### Minimum direct gap of Ga2InN3 (Cm) as a function of biaxial strain in the (100) plane

The aim is to find the biaxial strain in the (100) plane for which Ga2InN3 (Cm) has a minimum direct gap of 0.61 eV, to within 0.01 eV. Calculations with PBE, carried out in Quantum ESPRESSO 7.5, serve this purpose. Calculations can be performed only at the following settings: -2, -1, 0, +1 and +2 %.

An initial calculation at 0 % yields 0.54 eV. The result lies below the target. Since one run alone does not show which way to go, a further calculation follows at -1 %. It yields 0.58 eV. According to a linear estimate from the last two runs, the target lies at about -1.8 %. The calculation is carried out at -2 %, the nearest available setting, and produces 0.60 eV. This agrees with the target within the tolerance, so no further calculation is required.